At which biaxial strain in its plane does the maximum zone-centre phonon frequency without LO shift of HfTeSe (single layer) come to 194.18 cm⁻¹, within 0.70 cm⁻¹? This is answered with calculations in UPET, using PET-OMat-S. We can run calculations at the following settings only: 0, +1.2, +2.4 and +3.6 %.

We begin with a run at +3.6 %. This gives 184.80 cm⁻¹. The first run was made at a setting at one end of the range, and its value was too low, so only settings on one side remain. The next run therefore uses +2.4 %, which gives 189.82 cm⁻¹. Drawing a straight line through the last two results gives about +1.4 % for the target. The nearest setting available is +1.2 %. It yields 194.45 cm⁻¹. This value is close enough to 194.18 cm⁻¹. The search ends after three runs.